The aim is to find the share of Hg replaced by Zn at which HgCdSe2 (Pmn2_1) has a lattice parameter a of 4.27 Å, within 0.01 Å. The runs were made with PET-MAD-S 1.6 in UPET. Calculations can be run only at the settings 0, 25, 50, 75 and 100 %, so the answer has to be taken from among these values.

Starting at 0 %, the calculation gives 4.37 Å.

The first run used a setting at one end of the available range, and its result was too high. Only settings on one side of it remain, so the next run uses 50 %, which gives 4.27 Å. The target, 4.27 Å, is reached within the tolerance, so the search ends.